Finding the biaxial strain in the (0001) plane that gives Hf2Ti2NbN5 (R3m) the wanted volume per atom

We look for the biaxial strain in the (0001) plane that gives Hf2Ti2NbN5 (R3m) a volume per atom of 10.63 Å³, within 0.01 Å³, using PBE calculations in VASP 6.6.1. Keep in mind that calculations are possible at -0.5, 0, +0.5 and +1 % only.

At 0 %, the first run gives 10.69 Å³. So far the result is too high, and it is known that stretching a crystal usually gives it more volume. The search therefore continues with −0.5 % and obtains 10.63 Å³. That is close enough to 10.63 Å³ to lie within the tolerance, so the search stops after two runs.